At what strain along [001] under uniaxial stress does the band gap of BP (zinc blende) reach 2.032 eV, within 0.008 eV? We answer this with GFN1-xTB calculations in tblite 0.8.0. Only a fixed set of settings can be run: 0, +0.8, +1.6 and +2.4 %.

Our first setting is 0 %. It gives 2.084 eV. Since the first setting was at the end of the list and gave a value that is too high, the remaining settings all lie on one side. We take +1.6 %. The result is 1.981 eV. Using a straight line through the last two runs, we expect the target near +0.81 %. The closest setting is +0.8 %, and it gives 2.032 eV. The search ends here, after three runs, since this result meets the target within the tolerance.

The following table sums up the runs. Rows follow the order in which they were made.

| strain (%) | band gap (eV) |
|---|---|
| 0 | 2.084 |
| 1.6 | 1.981 |
| 0.8 | 2.032 |